### Crystals that contain aluminium and the search for a wanted volume per atom

Among 13 crystals that contain aluminium, we seek a volume per atom of 17.56 Å³, allowing a deviation of 0.50 Å³. Calculations with MACE-MPA-0 in MACE 0.3.16 proceed one candidate at a time.

The table below gives the known mean atomic mass of each candidate.

| candidate | structure | mean atomic mass (u) |
|---|---|---|
| Al4SbP3 | Amm2 | 40.33 |
| AlGa2In2N5 | Imm2 | 46.61 |
| ScAl3Cd2O8 | R-3m | 34.19 |
| ScAlSb2O6 | R3m | 41.15 |
| ScAlN2 | R-3m | 24.99 |
| KAl9Co2 | P6/mmm | 33.32 |
| MnAl | CsCl type | 40.96 |
| Al2BiSb | R3m | 96.18 |
| AlInP2 | R3m | 50.94 |
| Al6NiAg3 | P-3m1 | 54.42 |
| YAl3Ni | Pnma | 45.71 |
| Al3In2As3P2 | Cm | 59.73 |
| TaNb2Al9 | Immm | 50.80 |

Within crystals that contain aluminium, a crystal with a higher mean atomic mass mostly also has a larger volume per atom, according to earlier results. The choice of the next candidate rests on this.

For MnAl, our first candidate, the calculation yields 13.10 Å³.

Too low a value calls for a higher mean atomic mass. With 50.94 u, AlInP2 fits, and its calculation yields 23.55 Å³.

Drawing a straight line through the two latest results, we expect the target at a mean atomic mass of roughly 45.22 u. YAl3Ni, with 45.71 u, lies nearest among the rest. It yields 17.57 Å³.

The search ends with YAl3Ni, whose value of 17.57 Å³ matches the target.